Search over pressure for a target mean nearest-neighbour distance of P3N5 (Imm2)

Calculations with PET-OMat-S in UPET 0.3.1 are used to find the pressure at which the mean nearest-neighbour distance of P3N5 (Imm2) comes to 1.6671 Å, within 0.0004 Å. Runs are possible at 0, 2, 4 and 6 GPa and at no other settings.

A first run was made at 4 GPa, giving 1.6700 Å. With the value so far being too high, the search is moved towards 6 GPa, because pressure usually brings the atoms closer together. This run gives 1.6672 Å. As the target is reached within the tolerance, the search is stopped. Two runs were made in all.